Target for this search: a Young's modulus of 446 GPa, within 20 GPa, among 13 crystals of three elements. Candidates are calculated in turn with HISS in the unnamed code.

Earlier calculations already provide mean nearest-neighbour distance for all candidates, summarised in this table.

```
candidate	structure	mean nearest-neighbour distance (Å)
BaMgSi3	I-4m2	2.80
TaV3C4	Pm-3m	2.10
BaMgAl3	I-4m2	2.90
Mg3ZnSi2	Pn-3m	2.70
HfTi2C3	Immm	2.17
Y3GaO	Pm-3m	2.53
CaSiO3	cubic perovskite	1.92
LaCuO2	P6_3/mmc	1.96
ZnCd3Te4	P3m1	2.76
CsBaBr3	Pnma	3.30
TiAlPt2	P4/mmm	2.65
B4AsP3	Cm	1.96
Y3AlO	Pm-3m	2.55
```

For crystals of three elements, earlier results indicate that Young's modulus mostly falls where mean nearest-neighbour distance is larger. The search uses this to pick candidates.

A first calculation on B4AsP3 yields 397 GPa. The value lies below the target. A candidate with a smaller mean nearest-neighbour distance is needed. CaSiO3, at 1.92 Å, gives 438 GPa. Here the result is within the tolerance around the target 446 GPa, so this is the crystal sought.